Using the unnamed code with PBEsol, we searched for the biaxial strain in the (001) plane that brought the electron–phonon coupling constant of ZrN (rock salt) to 0.73, within a tolerance of 0.01. Only the settings 0, +1.2, +2.4 and +3.6 % were available for the calculations.

We started at 0 % and obtained 0.69.
An extreme setting was used first, and its result was too low. This left settings on one side only. Of these, +2.4 % was calculated next, with a result of 0.78.
Drawing a straight line through the last two points gave an estimate of about +1.1 %. The nearest available setting was +1.2 %, which gave 0.73.
At +1.2 %, the 0.73 obtained met the target. The search required three runs.

Each run reported above appears in the table below, listed in the order in which it was made.

| strain (%) | electron–phonon coupling λ |
|---|---|
| 0 | 0.69 |
| 2.4 | 0.78 |
| 1.2 | 0.73 |